This report tracks a search: we vary the strain along [001] under uniaxial stress for B2AsN (P-4m2) until its uniaxial stress reaches 6.4 GPa within 0.7 GPa, calculating with r2SCAN+rVV10 in VASP. We restrict the search to -1.6, -0.8, +0.8 and +1.6 %, since the setup allows runs at these settings only.

We start at -1.6 % and get -6.7 GPa. The last run leaves the value too low. It is known that more stretching needs more tensile stress. Accordingly, the next run takes -0.8 %, giving -3.3 GPa. A linear estimate from the last two runs puts the target near +1.48 %. We run the nearest available setting, +1.6 %, and get 6.7 GPa. The search ends here: +1.6 % gives 6.7 GPa, which meets the target.